The question is at which strain along [001] under uniaxial stress the band gap of LiF (rock salt) reaches 9.090 eV, within 0.005 eV. Calculations with PBEsol in VASP answer it. Only the settings 0, +0.5, +1 and +1.5 % are available for runs.

At +0.5 % the result is 9.057 eV. The target is higher. With one run only, the way to go is unclear. The next run is at +1 %. It gives 9.022 eV.

A straight line through the last two runs reaches the target at about +0.03 %. The nearest available setting is 0 %. It gives 9.087 eV. This value counts as a match for the target of 9.090 eV. The search ends here.